Adjusting the pressure to reach a target density in BaCaTi2O6 (P4/mmm)

At which pressure does the density of BaCaTi2O6 (P4/mmm) reach 5.18 g/cm³? We allow a tolerance of 0.02 g/cm³ and find the answer with rigid-ion Morse calculations in LAMMPS 22 Jul 2025. It helps to know from the start that runs are possible only at 0, 4, 8 and 12 GPa and at no setting in between.

The first run, at 0 GPa, gives 5.06 g/cm³.

Let us use what we know from physics. The current value is too low, and pressure raises the density. That points us toward 4 GPa, and the calculation gives 5.18 g/cm³. We have reached 5.18 g/cm³ within the tolerance, and the search ends here.